Finding the biaxial strain in the (100) plane that gives Mg2SiSnAs4 (I-4) a chosen refractive index at 589 nm

The question is at which biaxial strain in the (100) plane the refractive index at 589 nm of Mg2SiSnAs4 (I-4) reaches 2.958, within 0.004. Calculations with mTASK in VASP are used to answer it. Before these calculations, all structures had been relaxed with HSE06. The accessible settings are limited to -2, -1, 0, +1 and +2 %.

The initial run is made at -1 % and gives 2.919. The result lies below the target. A single run gives no direction, so the next run is at +1 %. This yields 2.957. This meets the target of 2.958 within the tolerance. Two runs were needed in total.